At which pressure does ZrTi2Pb3O9 (Cmmm) have a density of 8.232 g/cm³? We accept a deviation of 0.020 g/cm³. The calculations use r2SCAN in the unnamed code. Pick the setting from this list: 0, 2.5, 5 and 7.5 GPa. Other values cannot be run.

We start at 0 GPa. The result is 8.123 g/cm³. The value so far is too low. Since pressure raises the density, we move to 5 GPa. It gives 8.351 g/cm³. A straight line through the last two runs reaches the target at about 2.4 GPa. The nearest available setting is 2.5 GPa. It gives 8.240 g/cm³. The result is within the tolerance. The search is done.